We look among 11 films with (100) faces for one with an electron affinity of 4.386 eV, to within 0.100 eV. Each candidate is calculated separately with PBE in GPAW. Earlier calculations give the following values of band gap for the candidates:

| candidate | crystal structure | film | band gap (eV) |
|---|---|---|---|
| Al4InSb5(100) | Imm2 | 8.9 Å | 0.85 |
| Al2GaP3(100) | I-4m2 | 7.7 Å | 1.40 |
| In2TeS(100) | Pmn2_1 | 6.4 Å | 0.45 |
| YTeF(100) | P4/nmm | 6.1 Å | 1.29 |
| Al4GaAs5(100) | Imm2 | 4.1 Å | 1.91 |
| Al3Sb2P(100) | I-4m2 | 8.5 Å | 0.69 |
| NaLaTi2O6(100) | I-42m | 5.5 Å | 3.15 |
| KClO3(100) | Pnma | 20.7 Å | 5.34 |
| Al5As2P3(100) | Imm2 | 5.9 Å | 0.31 |
| InCuSe2(100) | Pmn2_1 | 6.2 Å | 0.63 |
| Zn2CdSeS2(100) | Imm2 | 4.0 Å | 2.29 |

For films with (100) faces, previous results indicate that the electron affinity mostly falls as the band gap rises: a larger band gap tends to mean a smaller electron affinity. The choice of candidate follows this trend.

1. Starting with Al4GaAs5(100), we obtain 3.643 eV.
2. That is below the target, so the next candidate should have a smaller band gap: Al4InSb5(100), whose band gap is 0.85 eV. It gives 3.987 eV.
3. The result falls short, so we pick Al5As2P3(100), with a smaller band gap of 0.31 eV. Its result is 4.994 eV.
4. The last two results, joined by a straight line, indicate a band gap of about 0.64 eV. The next candidate is therefore InCuSe2(100), whose band gap of 0.63 eV is closest, and the calculation gives 4.370 eV.

This crystal falls within the tolerance of the target, so the search ends with it.